Searching crystals with the rock-salt structure for a wanted entropy at 298 K

Out of 10 crystals with the rock-salt structure, which one has an entropy at 298 K of 42.01 J/(K·mol of atoms) (within 0.80 J/(K·mol of atoms))? To find out, we calculated the entropy at 298 K for the candidates one after the other, using PET-OMAD-S in UPET. From earlier calculations we already know the volume per atom for every candidate. These values are shown here:

```
candidate  volume per atom (Å³)
CaO                        13.5
ZnO                         9.7
KF                         18.7
ScBi                       26.1
KCl                        30.4
ScS                        17.0
YN                         14.3
BaTe                       41.9
InP                        20.4
MgTe                       25.7
```

For crystals with the rock-salt structure, a larger volume per atom usually goes along with a higher entropy at 298 K, based on earlier results. This helped us choose the next candidate.

1. We started with BaTe, which gives 51.00 J/(K·mol of atoms).
2. The value is above the target, so we picked KCl, which has a smaller volume per atom (30.4 Å³). Its result is 42.14 J/(K·mol of atoms).

This crystal fits the target of 42.01 J/(K·mol of atoms), and the search ends after two runs.